Among 13 crystals of three elements, the workflow seeks one with an elastic constant C11 within 10 GPa of 87 GPa, calculating the elastic constant C11 with MACE-MPA-0 in MACE for one candidate at a time. Each candidate's volume per atom, as obtained in earlier calculations, is given here.

| candidate | volume per atom (Å³) |
|---|---|
| Zr3MoN4 (P-6m2) | 11.8 |
| GdScIn (P6_3/mmc) | 26.5 |
| TiVC (P3m1) | 11.9 |
| Nb6HgSn (Pm-3) | 18.9 |
| CoPtW6 (P4/mmm) | 15.1 |
| Hf2VNi (P4/mmm) | 17.0 |
| ScInN2 (P4/nmm) | 12.3 |
| Ta2MoN3 (P3) | 11.1 |
| TiAlCu2 (P4/mmm) | 13.7 |
| MgGeSe3 (R-3) | 23.3 |
| LaCeH6 (R-3m) | 10.3 |
| ZrNiSi2 (P4/mmm) | 14.3 |
| Ta2Al3Co (R-3m) | 14.8 |

For crystals of three elements, the elastic constant C11 is mostly lower where the volume per atom is larger, according to earlier results. The next candidate is chosen on this basis. Run 1: TiAlCu2, giving 162 GPa. To lower the result, Hf2VNi is tried, with a larger volume per atom of 17.0 Å³. It gives 191 GPa. Hf2VNi runs against the heuristic: its result lies further from the target. Other factors than volume per atom matter, so the search continues. To lower the result, MgGeSe3 is tried, with a larger volume per atom of 23.3 Å³. It gives 79 GPa. The crystal therefore meets the target 87 GPa, which completes the search.